For ScAlN2 (P4/mmm), we vary the strain along [110] under uniaxial stress and calculate the mean nearest-neighbour distance with PBEsol in Quantum ESPRESSO until it meets 2.140 Å, within 0.001 Å. Our setup supports runs at 0, +1.2, +2.4 and +3.6 % only.

The first run, at +2.4 %, gives 2.135 Å. The value lies below the target. A single run gives no direction, so we try 0 % next and obtain 2.145 Å. A linear estimate from the last two runs puts the target near +1.2 %. We run at +1.2 %, the closest available setting, and obtain 2.140 Å. The result matches the target of 2.140 Å within the tolerance, and the search stops after three runs.